# Screening crystals of space group Pm-3 for a target volume per atom

Among 12 crystals of space group Pm-3, I looked for one with a volume per atom of 17.855 Å³ within 0.200 Å³, calculating the volume per atom with PET-OMat-S in UPET for one candidate at a time. The candidates and their known mean atomic masses are shown in the table below.

```
candidate  mean atomic mass (u)
CoNiMo6                      87
V6SiSn                       57
V6SnSb                       68
Ta6AlAg                     153
Ta6AlGa                     148
CoIrW6                      169
Nb6SiPb                      99
Mn6FeNi                      56
Ta6SnPb                     176
AlPtW6                      166
V6PtSi                       66
CuPtW6                      170
```

Earlier results for crystals of space group Pm-3 show that those with a higher mean atomic mass mostly have a larger volume per atom. I used this trend to guide the choice of candidates.

The first candidate was Mn6FeNi, for which I obtained a volume per atom of 10.847 Å³. The result lies below the target, which calls for a higher mean atomic mass. I took Ta6SnPb, at 176 u, and its calculation gave 19.084 Å³. A linear estimate from the last two results places the target near a mean atomic mass of 158 u. The nearest remaining candidate is Ta6AlAg, with 153 u, which gave 17.819 Å³. This matches the target of 17.855 Å³ within the tolerance, so the search ended here after three runs.